## Al5Ga3Sb4As4 (Cm): share of Ga replaced by In required for a given lattice parameter c

The aim was to find the share of Ga replaced by In at which the lattice parameter c of Al5Ga3Sb4As4 (Cm) reached 8.7142 Å, within 0.0100 Å. This was determined by calculations with r2SCAN in the unnamed code. At no setting other than 0, 33.3, 66.7 and 100 % was a run possible.

The first run, at 66.7 %, gave 8.6373 Å. The result was too low, and by itself it could not show the direction to take. A run at 0 % followed and gave 8.4685 Å. The straight line through the two most recent results crossed the target near 97 %. At 100 %, the nearest available setting, the result was 8.7177 Å. This lay within the tolerance, and no further settings were tried.